Which crystal should we pick? The candidates are 8 elemental crystals. The goal is a bulk modulus of 366 GPa, within 10 GPa. We compute the bulk modulus of each candidate separately, with LDA in VASP 6.6.1. Earlier calculations give the mean nearest-neighbour distance of each candidate. They are listed below.

| candidate | structure | mean nearest-neighbour distance (Å) |
|---|---|---|
| Pd | P6_3/mmc | 2.7094 |
| Pb | hcp | 3.4103 |
| Mg | fcc | 3.1365 |
| Al | hcp | 2.8065 |
| C | I4/mmm | 1.5090 |
| Te | Pm-3m | 3.1400 |
| Tc | fcc | 2.6961 |
| Ru | hcp | 2.6172 |

Here a rule from elemental crystals helps. As the mean nearest-neighbour distance goes up, the bulk modulus mostly goes down in these crystals. We choose accordingly.

The first candidate is C. Its bulk modulus comes out at 433 GPa. Since the value exceeds the target, the next candidate should have a larger mean nearest-neighbour distance. This is Ru, at 2.6172 Å, which yields 373 GPa. So this is the crystal that matches the target of 366 GPa. The search ends.